Which shear strain between [1-100] and [11-20] gives Ba3SrNb2O9 (P-3m1) a minimum direct gap of 4.877 eV, within 0.008 eV? Calculations with HSE06@PBE, carried out in GPAW 26.7.0, settle this. All calculations start from structures that had been relaxed with PBE. The accessible settings are limited to 0, +2.25, +4.5 and +6.75 %.

The first setting tried is 0 %. It gives 4.903 eV.

The first run used an extreme setting, and its value was too high. Only settings on one side therefore remain. The next run uses +2.25 %. It gives 4.880 eV. The target of 4.877 eV is thus met within the tolerance. The search ends after two runs.